At which pressure does the mean nearest-neighbour distance of Mo (bcc) come to 2.7315 Å, within a tolerance of 0.0020 Å? To answer this, a series of spline MEAM calculations was run in LAMMPS 22 Jul 2025. Calculations are available only at 0, 3, 6, 9 and 12 GPa, so the answer can be given only in terms of these settings.

The first setting tried is 0 GPa, which gives 2.7431 Å. The value obtained so far is too high, and since pressure usually brings the atoms closer together, the next run was placed at 6 GPa, which gave 2.7218 Å. Drawing a straight line through the two most recent runs places the target at roughly 3.3 GPa, so the next run is made at the nearest available setting, 3 GPa, and gives 2.7319 Å. With this value inside the tolerance, the search is complete, having taken three runs in total.